# Target mean nearest-neighbour distance of GaN (zinc blende): scan in biaxial strain in the (110) plane

This section finds the biaxial strain in the (110) plane giving GaN (zinc blende) a mean nearest-neighbour distance of 1.9570 Å, within 0.0008 Å, using r2SCAN calculations in VASP. Runs exist for 0, +1, +2 and +3 % only. Other settings are not covered.

Run 1: 0 %, result 1.9513 Å. Value so far: too low. Physically, stretching a crystal usually moves its atoms apart. The search therefore moves to +1 %, with the result 1.9565 Å. That lies within the tolerance, so no further runs are made.